**Searching point defects in crystals that contain selenium for a target change in volume per atom**

Which of 13 point defects in crystals that contain selenium has a change in volume per atom of 2.800 %, within 0.100 %? The change in volume per atom is calculated for one candidate at a time with MACE-MPA-0+D3(BJ) in MACE 0.3.16.

Earlier calculations give the distance to the site's neighbours for each candidate. They are listed below.

```
candidate   crystal structure                                                              defect  mean distance to neighbours (Å)
Mo4SeS7                  P3m1                                                            14.3% Br                             2.61
WSeS                    P-3m1                                          Cl-doped, cell of 24 atoms                             2.48
Hf4TeSe7                   Pm                                          Br-doped, cell of 24 atoms                             2.79
MoTeSe                  P-6m2                                           P-doped, cell of 24 atoms                             2.42
Ga3InTeSe3                 P1                                          Si-doped, cell of 32 atoms                             2.41
Se                     P3_221                   3.7% Sb, +1.6% biaxial strain in the (0001) plane                             2.73
Cd3SeS2                    C2                                          Te-doped, cell of 24 atoms                             3.14
WSe2                 P6_3/mmc                                           I-doped, cell of 24 atoms                             2.78
W2SeS3                  P-3m1                                          Br-doped, cell of 36 atoms                             2.63
Al4Se3S                  P3m1  Pb-doped, +3% biaxial strain in the (0001) plane, cell of 32 atoms                             2.73
ZrHf2SeS5                P3m1                                                             12.5% V                             2.48
Hg5Te3Se2                Imm2                                                              10% Al                             2.54
Bi2SeO2                I4/mmm                                                            12.5% Te                             3.57
```

Earlier results for point defects in crystals that contain selenium show that a larger distance to the site's neighbours mostly goes with a larger change in volume per atom. This guides the choice among the candidates.

1. The search starts with Pb-doped Al4Se3S. The result is 1.202 %.
2. The value is too low. So the next pick is Te-doped Cd3SeS2, whose distance to the site's neighbours is larger, at 3.14 Å. It gives 2.735 %.

This crystal matches the target. The search ends after two runs.